Matching a required ionisation energy within films that contain indium

The search covers 15 films that contain indium and seeks an ionisation energy of 6.85 eV, within 0.09 eV. The ionisation energy of each candidate is calculated separately with r2SCAN in the unnamed code.

Earlier calculations give the band gap of each candidate, listed in the following table.

```
candidate          crystal structure    film  band gap (eV)
GaIn2AsP2(010)                    Cc  12.3 Å            1.4
GaInP2(11-20)                   P3m1   6.0 Å            1.3
ScInS2(11-20)               P6_3/mmc   5.5 Å            1.2
InSb(110)                zinc blende  11.6 Å            0.8
In2CuAsSe2(100)                I-4m2   8.4 Å            0.3
ScInO3(11-20)                    R3c   8.1 Å            2.6
GaIn4P5(11-20)                   R3m   4.1 Å            2.1
Al2InN3(11-20)                  P3m1   4.9 Å            1.1
In2S3(11-20)                    R-3c  13.1 Å            0.8
Al3InSb3As(11-20)                R3m   4.3 Å            1.0
YAlInN3(11-20)                  P3m1   4.8 Å            0.4
AlGa2In2P5(010)                   Cm   4.0 Å            2.2
AlInP2(110)                   Pmc2_1  10.4 Å            1.9
ScIn2Cu3O6(010)                 C2/m  14.8 Å            0.8
MgAlInO4(11-20)                  R3m   8.3 Å            2.4
```

The choice of candidates is guided by earlier results for films that contain indium, in which a larger band gap mostly coincides with a higher ionisation energy.

The first candidate is MgAlInO4(11-20), with an ionisation energy of 5.92 eV. The result lies below the target. The search therefore moves to ScInO3(11-20), whose band gap is larger at 2.6 eV, and obtains 6.80 eV. The search ends with ScInO3(11-20), whose value of 6.80 eV meets the target after two runs.